# Pressure required for a target volume per atom in SrBi2O6 (P-31m)

At which pressure does the volume per atom of SrBi2O6 (P-31m) reach 16.8 Å³, within 0.1 Å³? This is answered with MS-PBEl calculations in VASP 6.6.1. The available settings are limited to 0, 2.5, 5 and 7.5 GPa.

Run 1 at 2.5 GPa yields 16.2 Å³.

The last result was too low. Given that pressure lowers the volume per atom, 0 GPa is chosen next. It yields 16.8 Å³.

The result lies within tolerance. Total: two runs.